**Screening bismuth vacancies in crystals that contain tellurium by defect formation energy**

Among 12 bismuth vacancies in crystals that contain tellurium, one with a defect formation energy of 1.661 eV within 0.040 eV is the goal. We compute the defect formation energy candidate by candidate with PET-OMat-S+D3(BJ) in UPET 0.3.1.

The table below collects the maximum shift of a host atom of every candidate, taken from earlier calculations.

| candidate | crystal structure | defect | max. shift of a host atom (Å) |
|---|---|---|---|
| Bi2Sb2Te5Se | R3m | Bi vacancy (site 1 of 2), cell of 29 atoms | 0.2 |
| Bi5SbTe6 | P3m1 | Bi vacancy (site 2 of 5), cell of 35 atoms | 0.2 |
| Bi2SbTe3 | P3m1 | Bi vacancy (site 3 of 4), cell of 35 atoms | 0.4 |
| Bi3Te2Se | P3m1 | Bi vacancy (site 2 of 6), cell of 35 atoms | 0.2 |
| BiSbTe2Se | Cm | Bi vacancy (next to 1 Se and 5 Te), cell of 29 atoms | 0.5 |
| Bi3SbTe6 | – | Bi vacancy (site 1 of 3), sheet, cell of 19 atoms | 2.0 |
| Bi3TeSe2 | P3m1 | Bi vacancy (site 6 of 6), cell of 35 atoms | 0.2 |
| BiSbTe3 | Pmc2_1 | Bi vacancy (site 2 of 2), cell of 39 atoms | 1.3 |
| Bi3SbTe5S | Pm | Bi vacancy (site 2 of 3), cell of 29 atoms | 0.3 |
| Bi2Te3 | – | Bi vacancy, sheet, cell of 34 atoms | 0.3 |
| SnBi2Sb2Te7 | P-3m1 | Bi vacancy, cell of 35 atoms | 0.2 |
| Bi2Sb2Te3S3 | R3m | Bi vacancy (next to 6 S), cell of 29 atoms | 0.7 |

Earlier results indicate that, within bismuth vacancies in crystals that contain tellurium, the defect formation energy is mostly higher where the maximum shift of a host atom is larger. This trend guides the selection.

For the first candidate, the Bi vacancy in Bi3SbTe6, the calculation gives 2.082 eV. Too high, so we pick a crystal with a smaller maximum shift of a host atom. The choice is the Bi vacancy in BiSbTe3, at 1.3 Å, which gives 1.667 eV. This matches the target of 1.661 eV, and the search stops after two runs.